# Matching a required density of states near the Fermi level within a set of crystals that contain lead

The task was to find which of 11 crystals that contain lead has a density of states near the Fermi level of 0.04 states/eV per atom, within 0.01 states/eV per atom. The density of states near the Fermi level was calculated for one candidate at a time with PBE in VASP. The structures were not relaxed in these runs. They had been relaxed earlier with r2SCAN.

The table below gives the known mean atomic mass for every candidate.

| candidate | structure | mean atomic mass (u) |
|---|---|---|
| BePbTeC | I2_12_12_1 | 89 |
| Si5Pb3 | Pmm2 | 95 |
| Ge5Pb3 | Pm | 123 |
| Si3Ge2PbC2 | Amm2 | 58 |
| SrNb2PbO6 | P4/mmm | 58 |
| GeSnPb3 | Cm | 163 |
| AgAuPb3 | C2 | 185 |
| Cd2SnPbS4 | Cmmm | 85 |
| Cd3PbS4 | Pm-3m | 84 |
| Hg2SnPbS4 | Cmmm | 107 |
| SiGe2PbN4 | I-4 | 55 |

For crystals that contain lead, earlier results indicated that the density of states near the Fermi level was mostly higher where the mean atomic mass was higher. The search made use of this.

The initial candidate, Cd2SnPbS4, yielded a density of states near the Fermi level of 0.17 states/eV per atom. Too high. The next candidate, Si3Ge2PbC2, had a lower mean atomic mass (58 u) and gave 0.24 states/eV per atom. Si3Ge2PbC2 did not follow the rule of thumb: its result moved away from the target. The mean atomic mass alone was therefore not decisive, and further candidates were calculated. Since the value exceeded the target, SiGe2PbN4 was chosen for its lower mean atomic mass of 55 u. The result was 0.04 states/eV per atom. The requirement was met, and no further crystals were examined.